Which pressure brings GeSn (wurtzite) to the set density

The question is at which pressure the density of GeSn (wurtzite) comes to 5.703 g/cm³, within 0.006 g/cm³. It is settled by GFN1-xTB calculations run in tblite 0.8.0. We can run at 0, 0.5, 1 and 1.5 GPa, nothing in between.

Starting at 0 GPa: 5.620 g/cm³. Next run: 0.5 GPa, chosen because the value is too low and pressure raises the density. It gives 5.662 g/cm³.

The last two runs give a linear estimate of about 0.99 GPa. Nearest available: 1 GPa, with 5.705 g/cm³. The search ends with this run, as the result lies within the tolerance.

Runs described so far, listed in the order made:

```
pressure (GPa)  density (g/cm³)
0                         5.620
0.5                       5.662
1                         5.705
```